InAgPCl (P-6m2): finding the pressure that gives the wanted mean nearest-neighbour distance

This report tracks a search: we vary the pressure for InAgPCl (P-6m2) until its mean nearest-neighbour distance reaches 2.602 Å within 0.006 Å, calculating with SCAN in VASP 6.6.1. We restrict the search to 0, 2, 4 and 6 GPa, since the setup allows runs at these settings only.

The first result is 2.655 Å, at 0 GPa.

The result so far is too high. Since pressure usually brings the atoms closer together, the search moves to 4 GPa, which gives 2.588 Å.

We now know the target lies between 0 GPa and 4 GPa. A run at 2 GPa, in between, gives 2.619 Å.

The target of 2.602 Å lies between the results for 2 GPa and 4 GPa, two neighbouring settings, but neither result falls within the tolerance. The closest is 4 GPa, with 2.588 Å. A straight line between the two results reaches the target at about 3.1 GPa.